### Search over pressure for a target mean nearest-neighbour distance in Sr2TiBr2N2 (I4/mmm)

For Sr2TiBr2N2 (I4/mmm), the pressure is adjusted until the mean nearest-neighbour distance comes to 2.323 Å, within 0.006 Å. The mean nearest-neighbour distance is calculated with PBE+rVV10L in VASP 6.6.1. Runs are available only at 0, 5, 10, 15 and 20 GPa.

The first setting is 0 GPa. It gives 2.456 Å. The last result was too high. The next setting was chosen on the side indicated by a known effect. That effect is that pressure usually brings the atoms closer together. With 5 GPa, the value is 2.413 Å. A linear estimate from the last two runs puts the target near 15.5 GPa. The closest setting is 15 GPa, which gives 2.351 Å. A straight line through the last two results meets the target near 19.5 GPa. The run at 20 GPa gives 2.327 Å. The search finished after four runs. The last result is within the tolerance.

Each run described above appears in the table below. The order is the order of computation.

```
pressure (GPa)	mean nearest-neighbour distance (Å)
0	2.456
5	2.413
15	2.351
20	2.327
```